For SrTiO3 (cubic perovskite), the biaxial strain in the (001) plane was sought at which the mean nearest-neighbour distance equalled 2.1089 Å to within 0.0009 Å. The mean nearest-neighbour distance was calculated with r2SCAN using GPAW 26.7.0. Runs were possible only at the following settings: -0.75, 0, +0.75 and +1.5 %.

Starting at +0.75 %, the calculation gave a value of 2.1231 Å. The current value was too high, and because stretching a crystal usually moves its atoms apart, the search turned to the side this implied. At 0 % the result was 2.1199 Å. The last step had gone in the right direction but not far enough, so the next run was made further on, at -0.75 %. It gave 2.1087 Å. The value was within the tolerance, so the search concluded after three runs. From interpolation between the results, the value of 2.1089 Å itself would be obtained at roughly -0.737 %.